## Setting the strain along [010] under uniaxial stress to match a wanted transverse strain for HfSiSnO6 (P2)

We want to find the strain along [010] under uniaxial stress at which HfSiSnO6 (P2) has a transverse strain of 1.30 %, give or take 0.10 %. The runs use LDA in VASP. Calculations are possible at -3, -1.5, +1.5 and +3 %, and at no other settings.

Our first setting is −1.5 %, which gives 0.68 %.

We know that a crystal that is stretched in one direction usually shrinks across it. With the current value too low, the workflow steps to −3 % and obtains 1.35 %. Since the value is within the tolerance, the workflow stops at this point.